**Pressure required for a target mean nearest-neighbour distance in NiAu3 (Cu3Au type)**

Target: a mean nearest-neighbour distance of 2.783 Å for NiAu3 (Cu3Au type), to within 0.002 Å. Variable: pressure. Calculations: PBEsol, GPAW. Calculations are available only at 0, 2, 4, 6 and 8 GPa.

Starting at 6 GPa, the value obtained is 2.780 Å. It is known that pressure usually brings the atoms closer together. As the value so far is too low, the search continued with 4 GPa. The result was 2.788 Å. The target 2.783 Å lies between the results for 4 GPa and 6 GPa, which are adjacent settings. Neither is within the tolerance. Of the two, 6 GPa is closer (2.780 Å). A straight line between them gives about 5.2 GPa for the target.